## Searching crystals of space group R3m for a chosen mean nearest-neighbour distance

Among 13 crystals of space group R3m, we looked for a crystal whose mean nearest-neighbour distance came to 1.723 Å, to within 0.050 Å, running PBE in CP2K 2026.2 for one candidate at a time.

The table below gave the mean atomic mass of each candidate, known before the search started.

```
candidate	mean atomic mass (u)
CdPb3Te2Se2	143
Y2CdP2Br2	73
Sb3As5	92
Zn2Si2C3	32
BSbN2	40
Rb2PtBr3Cl3	79
CdPbTe2	144
Co2NiPtSi8	50
AlGa3As3P	61
Ga2PN	46
ScBN2	21
Si3Ge3Sn2C2	56
Si3GeSn	55
```

Earlier results for crystals of space group R3m showed that those with a higher mean atomic mass mostly had a larger mean nearest-neighbour distance. We used that to guide the choice.

1. The search began with Y2CdP2Br2, at 2.691 Å.
2. With the result above the target, we chose ScBN2, which had a lower mean atomic mass at 21 u, and got 1.710 Å.

So this crystal was the one, and the search ended.